### ZnGeN2 (Pna2_1): thickness of a film with (100) faces required for a specified band gap

For ZnGeN2 (Pna2_1), the thickness of a film with (100) faces is varied until the band gap reaches 1.136 eV within 0.010 eV. All runs use PBEsol in VASP. The set of permitted settings is limited to 5.4, 8.2, 10.9 and 13.6 Å.

The search starts at 5.4 Å, where the result is 1.604 eV. With the first run at an end of the range and its value too high, only one direction is left to explore. The workflow continues with 8.2 Å: 1.184 eV. The last step went the right way but not far enough. The next run goes further, to 13.6 Å, and gives 1.100 eV. The results at 8.2 Å and 13.6 Å lie on either side of the target. A run at 10.9 Å, in between, gives 1.130 eV. This is within the tolerance of the target, and the search ends after four runs.